# Share of Br replaced by Cl needed for a chosen mean nearest-neighbour distance in Cs2GeSnBr6 (P4/mmm)

This search finds the share of Br replaced by Cl for which the mean nearest-neighbour distance of Cs2GeSnBr6 (P4/mmm) equals 2.91 Å within 0.01 Å. Calculations: PBE+D3, CP2K 2026.2. We can only run the calculations at 0, 33.3, 50, 83.3 and 100 %.

At 0 %, the first run gives 3.05 Å. The first run used an end setting and gave a value that was too high. Only settings on one side remain. The next is 50 %, which gives 2.98 Å. From the last two runs, a straight line hits the target at roughly 100 %. At 100 %, the closest setting, the result is 2.91 Å. The value is close enough. The search ends after three runs.